For CdI2 (single layer), which biaxial strain in its plane gives an ionisation energy of 7.013 eV, within 0.010 eV? We answer this with calculations in GPAW 26.7.0, using HSE06@PBE. The crystal structures had been relaxed beforehand with another method, r2SCAN. Calculations can be run only at the following settings: -2, -1, 0, +1 and +2 %.

Starting at 0 %, we obtain 6.939 eV. The result falls short of the target, but it does not tell us which way to go. A second run at −1 % gives 6.865 eV. The last two points, joined by a straight line, reach the target at about +1.0 %. The closest available setting, +1 %, gives 7.011 eV. That is close enough to the target to count, and the search ends here.